### Finding a crystal with a given work function among films that contain palladium

This search asks which of 8 films that contain palladium reaches a work function of 5.476 eV, within 0.040 eV. We use r2SCAN+D3(BJ)-ATM in the unnamed plane-wave code and calculate one candidate at a time. For each candidate, the mean nearest-neighbour distance is known from previous calculations. These values are collected here.

| candidate | crystal structure | film | mean nearest-neighbour distance (Å) |
|---|---|---|---|
| ZrPd7As2(100) | I4/mmm | 8.1 Å | 2.542 |
| PdPt2(110) | I4/mmm | 5.9 Å | 2.722 |
| PdPt(101) | P4/mmm | 9.0 Å | 2.724 |
| Pd4Mo(10-11) | R-3m | 7.1 Å | 2.671 |
| PdGe(001) | Pnma | 6.2 Å | 2.480 |
| CuPd3Sn4(10-10) | P-3m1 | 3.6 Å | 2.564 |
| Pd3PtTe2Se2(10-10) | – | 7 Å, Se at the surface | 2.671 |
| Pd3PtTe4(10-10) | – | 7 Å, Te at the surface | 2.716 |

Our choice was guided by earlier results for films that contain palladium, which show that those with a larger mean nearest-neighbour distance mostly also have a larger work function.

First we calculate Pd4Mo(10-11), which gives 4.783 eV. We need to bring the value up, so the next crystal should have a larger mean nearest-neighbour distance. We pick PdPt(101) (2.724 Å) and get 5.465 eV. This crystal fulfils the target of 5.476 eV. It is the one we were looking for, found after two runs.